Which of these 9 films that contain silicon reaches an electron affinity of 2.12 eV, to within 0.10 eV? To find out, we run WC calculations in Quantum ESPRESSO, one crystal after another. Before these calculations, the crystal structures had been relaxed with PBEsol.

Earlier calculations give the band gap of all candidates, collected in the following table.

<table>
<tr><th>candidate</th><th>crystal structure</th><th>film</th><th>band gap (eV)</th></tr>
<tr><td>La2Si3N4O3(100)</td><td>P-42_1m</td><td>7.8 Å</td><td>1.717</td></tr>
<tr><td>Si5Ge(100)</td><td>I-4m2</td><td>3.9 Å, H-capped</td><td>2.019</td></tr>
<tr><td>SiO2(0001)</td><td>P3_221</td><td>9.1 Å</td><td>3.623</td></tr>
<tr><td>SiGe2Br(001)</td><td>–</td><td>10 Å, H-capped, Br at the surface</td><td>0.588</td></tr>
<tr><td>Y2Si2O7(110)</td><td>C2/m</td><td>16.1 Å</td><td>4.313</td></tr>
<tr><td>SnSiO4(010)</td><td>Cmmm</td><td>12.9 Å</td><td>1.496</td></tr>
<tr><td>SiGeN2O(010)</td><td>Cm</td><td>8.9 Å</td><td>1.956</td></tr>
<tr><td>Sc2TiSiO7(010)</td><td>Cm</td><td>8.7 Å</td><td>3.897</td></tr>
<tr><td>SiGe2H(001)</td><td>–</td><td>10 Å, H-capped, H at the surface</td><td>0.828</td></tr>
</table>

Previous results for films that contain silicon show electron affinity mostly decreasing as band gap increases, so the candidates are chosen with that in mind. We start with Si5Ge(100), which gives 3.02 eV. The result is above the target. Next is SiO2(0001), whose band gap is larger at 3.623 eV, and it comes out at 4.75 eV. This did not go as the rule of thumb suggested: SiO2(0001) took us further from the target, so there is more to it than the band gap. We need to come down, so we try Y2Si2O7(110), whose band gap of 4.313 eV is larger. The calculation gives 2.05 eV. This is the crystal we were looking for, and the search ends here.